### The strain along [0001] under uniaxial stress at which CaBe2As2 (P-3m1) reaches the wanted volume per atom

I looked for the strain along [0001] under uniaxial stress at which CaBe2As2 (P-3m1) has a volume per atom of 17.840 Å³, within 0.020 Å³. The runs used r2SCAN in GPAW. We can only run it at -2, -1, 0, +1 and +2 %.

First I tried −1 %. The result was 17.621 Å³. The value is too low. From physics, stretching a crystal usually gives it more volume. So the next run uses +1 %. The result is 17.851 Å³. This lies within the tolerance of the target. The search took two runs.